**Target change in volume per atom: a search among point defects in crystals that contain niobium**

Among 12 point defects in crystals that contain niobium, we want one whose change in volume per atom is −3.5 %, within 0.3 %. The change in volume per atom is calculated for each candidate in turn, with r2SCAN+D3(BJ) in GPAW 26.7.0.

From earlier calculations, the candidates have the following values of distance to the site's neighbours:

| candidate | crystal structure | defect | mean distance to neighbours (Å) |
|---|---|---|---|
| NbWSe4 | P-6m2 | 6.25% Bi | 3.009 |
| NbWTeSe3 | P3m1 | Bi-doped, cell of 24 atoms | 2.806 |
| NbMoTeSe3 | P3m1 | As-doped, cell of 24 atoms | 2.540 |
| NbWSe2S2 | P-6m2 | Sb-doped, cell of 24 atoms | 2.883 |
| Nb4Se3S5 | P3m1 | 20% Cl | 2.541 |
| NbSe2 | CdI2 type | 11.1% Bi | 2.777 |
| Nb2W2SeS7 | P3m1 | 14.3% Sb | 2.999 |
| NbMoS4 | P-3m1 | 12.5% As | 2.792 |
| NbBr4 | C2/m | 12.5% Te | 2.662 |
| NbS2 | R3m | 25% Sb | 2.665 |
| NbW2MoSe8 | Pmm2 | Cl-doped, cell of 24 atoms | 2.488 |
| NbSnS4 | P-3m1 | Ga-doped, cell of 24 atoms | 2.451 |

Earlier results for point defects in crystals that contain niobium show that a larger distance to the site's neighbours mostly goes with a larger change in volume per atom. We use that to guide the choice.

The first candidate is NbMoS4 with 12.5% As, and its change in volume per atom comes out at 0.3 %. Since the value is too high, we try Nb4Se3S5 with 20% Cl, which has a smaller distance to the site's neighbours of 2.541 Å. Result: −0.5 %. Above target, so on to Ga-doped NbSnS4, where the distance to the site's neighbours is smaller (2.451 Å). It gives −3.5 %. The search is done, since this crystal is the match. Total: three runs.